## Screening single layers for a chosen work function

This section searches 14 single layers for a work function of 6.272 eV, within 0.070 eV. Each candidate is calculated in turn with PBE in SIESTA. For each candidate, the mean nearest-neighbour distance is already known from previous calculations. The table collects these values.

```
candidate,mean nearest-neighbour distance (Å)
InSb,2.999
Hf3SnSe8,2.707
ZrMoS4,2.471
FeCl2,2.479
HfWTe4,2.818
ZrTiTe4,2.839
FeCoO4,1.883
HfMoTe2Se2,2.696
TiVO4,1.955
FeCuCl4,2.431
TiMo2Te6,2.748
Cr3CoS4Br4,2.382
ZrVSe2S2,2.490
YCBr,2.193
```

For single layers, earlier results link mean nearest-neighbour distance and work function. A higher value of one mostly comes with a lower value of the other. The choice of candidates follows this.

The search starts with Cr3CoS4Br4. The result is 5.710 eV.

Too low a value calls for a smaller mean nearest-neighbour distance. The next candidate is YCBr, at 2.193 Å. The result is 4.452 eV.

The result for YCBr moved away from the target, against the rule of thumb. So the mean nearest-neighbour distance is not all that counts. The search goes on. A result below the target was obtained, so FeCoO4 was selected, having a smaller mean nearest-neighbour distance of 1.883 Å. The calculation gave 7.515 eV.

A linear estimate gives about 2.009 Å for the mean nearest-neighbour distance. Among the remaining crystals, TiVO4 at 1.955 Å is nearest. It gives 6.288 eV.

This is within the tolerance. This crystal is the one sought.